Worked exercise: using LDA+U in SIESTA 5.4.2, determine the biaxial strain in the (0001) plane for which the mean nearest-neighbour distance of TiZnO3 (R-3) equals 1.9395 Å to within 0.0020 Å. It should be borne in mind that the computations are limited to -1.2, 0, +1.2 and +2.4 %.

A first calculation at 0 % yields 1.9161 Å. It is known that stretching a crystal usually moves its atoms apart. With the present result too low, that points us towards +2.4 %, and the calculation there gives 1.9403 Å. This lies within the tolerance, so we are finished after two runs.